Finding a target change in volume per atom among point defects in crystals that contain selenium

This search goes through 11 point defects in crystals that contain selenium until one reaches a change in volume per atom of 1.670 % within 0.100 %. Calculations use PBE+D3(BJ) in the unnamed code, one candidate at a time. For each candidate, the distance to the site's neighbours is already known from previous calculations:

```
candidate    crystal structure                                                              defect  mean distance to neighbours (Å)
NbW2Se2S4                   Cm                                           I-doped, cell of 27 atoms                           2.7005
NbSn2Se2S4                P3m1                                          As-doped, cell of 36 atoms                           2.6956
Mo4Se3S5                  P3m1                                          Sb-doped, cell of 36 atoms                           2.7450
Se                      P3_221                                                            1.85% Sb                           2.6462
HfSe2                CdI2 type                                           P-doped, cell of 27 atoms                           2.5254
AlGaIn2Se3S               P3m1                                          Ge-doped, cell of 32 atoms                           2.5886
HfTaSe3S                    Cm                                                              25% Sb                           2.8578
HfSeS                    P-3m1                                          As-doped, cell of 48 atoms                           2.6576
TaMoSeS3                  P3m1                                          As-doped, cell of 24 atoms                           2.6091
TaNb3Se4S4                P3m1                                          In-doped, cell of 36 atoms                           2.7504
MoSeS                      R3m  As-doped, −3% biaxial strain in the (0001) plane, cell of 36 atoms                           2.5147
```

Among point defects in crystals that contain selenium, a larger distance to the site's neighbours has mostly gone with a larger change in volume per atom in earlier results. The search uses this to pick candidates.

1. We start with Se with 1.85% Sb. Its change in volume per atom comes out as 1.415 %.
2. Too low. The next candidate, As-doped HfSeS, has a larger distance to the site's neighbours of 2.6576 Å and gives -0.531 %.
3. The result for As-doped HfSeS moved away from the target, against the rule of thumb, so the distance to the site's neighbours is not all that counts. Since the value is too low, we choose In-doped TaNb3Se4S4, whose distance to the site's neighbours is larger at 2.7504 Å. The result is 1.729 %.

The search therefore ends here, with this crystal as the one sought.